### Determination of the biaxial strain in the (0001) plane at which AlInO3 (R32) reaches a target minimum direct gap

Target: minimum direct gap of AlInO3 (R32) equal to 3.04 eV, tolerance 0.02 eV. Variable: biaxial strain in the (0001) plane. Method: PBE+D4. Program: CP2K 2026.2. Structures used in these calculations had been relaxed with PBEsol. Runs are available only at the following settings: -4.5, -3, -1.5 and 0 %.

The initial calculation at -3 % yields 3.15 eV.

This is above the target. One run does not show in which direction to move, so a second run is made at 0 %. It gives 2.83 eV.

From a linear estimate the target lies at about -2.0 %. At -1.5 %, the nearest available setting, the value is 3.04 eV.

The result agrees with the target of 3.04 eV within the tolerance. The search is complete after three runs.